This search goes through 14 crystals of space group R3m for an effective electron mass of 0.54 mₑ, within 0.02 mₑ. r2SCAN calculations in the unnamed plane-wave code treat one candidate at a time.

From earlier calculations, the minimum direct gap is known for every candidate:

| candidate | minimum direct gap (eV) |
|---|---|
| Si7SnC8 | 2.45 |
| Zn2TeSe | 1.04 |
| Zn2SeS | 2.06 |
| Al4CdAs4Te | 1.27 |
| Ga3B2P5 | 0.94 |
| MgCd4Te4Se | 1.03 |
| ScAgSeS | 1.90 |
| Sc3AlInN5 | 2.06 |
| Sc2AlIn2N5 | 2.70 |
| ZnBe3Te2S2 | 2.14 |
| B7Sb2As2P3 | 1.53 |
| MgCd4Te3Se2 | 0.77 |
| AlGa4P5 | 2.18 |
| Be4CdSe2S3 | 2.58 |

In earlier results for crystals of space group R3m, minimum direct gap and effective electron mass mostly rise together. A candidate with a larger minimum direct gap is therefore expected to have a larger effective electron mass.

AlGa4P5 comes first. Its effective electron mass is 0.35 mₑ.

Below the target. Be4CdSe2S3 has a larger minimum direct gap, 2.58 eV, and gives 0.54 mₑ.

A match. Search finished after two runs.